The task is to find, among 8 cadmium-doped crystals, a crystal whose change in volume per atom is 1.61 % to within 0.09 %. The change in volume per atom is computed with CHGNet 0.3.0+D3(BJ) in the chgnet package, one crystal after another. From earlier calculations we have the following values of distance to the site's neighbours for the candidates.

| candidate | crystal structure | defect | mean distance to neighbours (Å) |
|---|---|---|---|
| InSe | P6_3/mmc | Cd-doped, −4.5% biaxial strain in the (0001) plane, cell of 32 atoms | 2.688 |
| Ga4SeS3 | P3m1 | Cd-doped, cell of 32 atoms | 2.519 |
| Al3GaO6 | R3 | Cd-doped, cell of 40 atoms | 2.233 |
| MgZnGe2O6 | R3 | Cd-doped, cell of 40 atoms | 2.149 |
| ZnGa2S4 | I-4 | Cd-doped, cell of 35 atoms | 2.525 |
| BaAl2O4 | P6_322 | Cd-doped, cell of 42 atoms | 2.121 |
| ScAl2GaN4 | Pm | Cd-doped, cell of 32 atoms | 2.249 |
| Al2GaInSb2As2 | Pm | Cd-doped, +1.2% biaxial strain in the (001) plane, cell of 32 atoms | 2.741 |

Previous results for cadmium-doped crystals indicate that the change in volume per atom is mostly smaller when the distance to the site's neighbours is larger. That helps us choose among the candidates.

We start with Cd-doped BaAl2O4 and obtain 2.95 %.

That is too high, so the next candidate has a larger distance to the site's neighbours: Cd-doped ZnGa2S4, with 2.525 Å. It gives 1.40 %.

From the last two results, a linear estimate gives a distance to the site's neighbours of about 2.470 Å. Among the crystals not yet calculated, Cd-doped Ga4SeS3 is closest with 2.519 Å. Its result is 1.55 %.

This crystal matches the target of 1.61 %, and the search ends after three runs.